**Dependence of the mean nearest-neighbour distance of TiSiGe (Fdd2) on biaxial strain in the (001) plane**

For TiSiGe (Fdd2), the biaxial strain in the (001) plane is adjusted until the calculated mean nearest-neighbour distance lies within 0.0040 Å of 2.5589 Å. All runs use PBEsol in VASP 6.6.1. Only the settings -1.6, -0.8, 0, +0.8 and +1.6 % can be computed.

The search begins at 0 %, where the value obtained is 2.5692 Å. It is known that stretching a crystal usually moves its atoms apart. With the present value too high, the next run uses -0.8 % and gives 2.5506 Å. Between the neighbouring settings -0.8 % and 0 % the result passes 2.5589 Å, yet both results lie outside the tolerance. The best available setting is -0.8 %, giving 2.5506 Å. A linear estimate puts the target at roughly -0.44 %.